A target effective electron mass among crystals that contain aluminium

Which of these 17 crystals that contain aluminium reaches an effective electron mass of 0.80 mₑ? A miss of up to 0.03 mₑ is allowed. We compute the effective electron mass of one candidate after another, using r2SCAN in VASP 6.6.1.

Earlier calculations give the band gap of each candidate. They are listed below.

```json
[
  {"candidate": "AlIn4N5 (R3m)", "band gap (eV)": 0.31},
  {"candidate": "TaAl2SbO8 (P2)", "band gap (eV)": 3.96},
  {"candidate": "Al4P3N (P-43m)", "band gap (eV)": 0.91},
  {"candidate": "Sc2AlB5N8 (Cm)", "band gap (eV)": 2.38},
  {"candidate": "Sc4Al3N7 (C2/m)", "band gap (eV)": 0.76},
  {"candidate": "Al2In3BN6 (P3m1)", "band gap (eV)": 0.96},
  {"candidate": "Al3Ga3Sb2As4 (Cm)", "band gap (eV)": 1.04},
  {"candidate": "Al3InCu2Au2Te8 (C2)", "band gap (eV)": 0.90},
  {"candidate": "AlInAs2 (Cm)", "band gap (eV)": 1.13},
  {"candidate": "AlGaIn2As4 (P-42m)", "band gap (eV)": 0.74},
  {"candidate": "ScAlIn2N4 (Cmmm)", "band gap (eV)": 1.54},
  {"candidate": "YSc2AlN4 (P4/mmm)", "band gap (eV)": 0.60},
  {"candidate": "AlCdS2Cl (P2/m)", "band gap (eV)": 1.78},
  {"candidate": "Al2GaInP4 (Cm)", "band gap (eV)": 1.78},
  {"candidate": "Al7Sb2As2P3 (R3m)", "band gap (eV)": 0.62},
  {"candidate": "Al3InSb3As (Cm)", "band gap (eV)": 0.72},
  {"candidate": "AlGaS3 (Cc)", "band gap (eV)": 2.78}
]
```

In crystals that contain aluminium, band gap and effective electron mass mostly move together. Those with a larger band gap tend to have a larger effective electron mass. We choose with this in mind.

Our first choice is YSc2AlN4. The calculation gives 0.25 mₑ. The value falls short. We choose AlGaS3 next, since its band gap, 2.78 eV, is larger. It gives 0.38 mₑ. This is below the target. Next comes TaAl2SbO8, whose band gap is larger: 3.96 eV. It gives 0.81 mₑ. This crystal meets the target of 0.80 mₑ. The search is complete.